The task was to determine the share of Ta replaced by Zr that brings the bulk modulus of TaC (rock salt) to 343.0 GPa within 5.0 GPa. I used PBEsol in VASP for this. As it stands, we can compute results at 0, 25, 50, 75 and 100 % and at no other settings.

A first run at 75 % gave a value of 262.5 GPa. Since the value was too low and the direction was not yet known, I made a second run at 50 %, obtaining 288.7 GPa. The value moved toward the target without reaching it. Continuing in the same direction, the run at 0 % gave 346.3 GPa. With this result the target is met within the tolerance, after three runs. Between the runs, exactly 343.0 GPa would lie at about 2.9 %, by interpolation.

I have collected all of these runs in the following table, in chronological order.

| share replaced (%) | bulk modulus (GPa) |
|---|---|
| 75 | 262.5 |
| 50 | 288.7 |
| 0 | 346.3 |